Screening crystals of space group P2/m that contain nitrogen for a target band gap

Calculations with r2SCAN in VASP 6.6.1, one candidate at a time, are used to find which of 14 crystals of space group P2/m that contain nitrogen has a band gap of 1.13 eV, allowing 0.09 eV. All values refer to crystal structures that were relaxed beforehand with PBEsol. The table below lists the mean atomic mass of each candidate, which is already known.

```
candidate   mean atomic mass (u)
Li4YNbN4                      27
ScAl2InN4                     34
YAl5N6                        26
YAl2GaN4                      34
YScAl2N4                      30
Sc2InBN4                      34
YSc7N8                        32
HfTiNbRuN4                    60
HfTiN2                        64
Y4Sc3InN8                     45
HfTi7N8                       39
HfTi2NbN4                     53
Ti2NbMoN4                     43
Li4LaNbN4                     32
```

The choice is guided by a trend seen in earlier results for crystals of space group P2/m that contain nitrogen: those with a higher mean atomic mass mostly have a smaller band gap.

1. The search starts with Sc2InBN4, which gives 0.66 eV.
2. Since the value is below the target, the search moves to a crystal with a lower mean atomic mass, namely Li4YNbN4 (27 u), which gives 1.24 eV.
3. The value lies above the target. A higher mean atomic mass is needed, and YScAl2N4, with 30 u, gives 1.07 eV.

This result is close enough to the target of 1.13 eV, which makes this crystal the one sought.